Problem: find the pressure for which the density of NbWMo2S8 (Cm) is 6.39 g/cm³, within 0.03 g/cm³. Method: calculations with GFN1-xTB, carried out in tblite. Only the settings 0, 1.5, 3, 4.5 and 6 GPa are available for the runs, so the answer has to be one of these.

The first run, at 0 GPa, gives 5.86 g/cm³. It is known that pressure raises the density. Since the value so far is too low, this points the search toward 1.5 GPa, and that setting gives 6.02 g/cm³.

A straight line through the last two runs reaches the target at about 5.0 GPa. The nearest available setting is 4.5 GPa, which gives 6.28 g/cm³. A linear estimate based on the last two runs gives about 5.8 GPa. Running at the nearest setting, 6 GPa, yields 6.39 g/cm³. No more runs are needed, since this result is within the tolerance of the target.